This workflow looks for the biaxial strain in the (001) plane that brings the density of Mo2N (I4_1/amd) to 9.542 g/cm³, allowing a deviation of 0.030 g/cm³, and answers the question with PET-OMAD-S calculations in UPET. Runs are possible only at the following settings: -3, -1.5, 0, +1.5 and +3 %.

The initial run is made at −3 % and returns 10.005 g/cm³.

The latest result is too high. The next setting is taken from the side indicated by the fact that stretching a crystal usually lowers its density, so the search proceeds to −1.5 %, where the value is 9.836 g/cm³.

The linear estimate from the last two runs is about +1.1 %. Taking the nearest available setting, +1.5 %, the calculation gives 9.533 g/cm³.

This result lies within the tolerance around the target of 9.542 g/cm³, so the search stops here after three runs.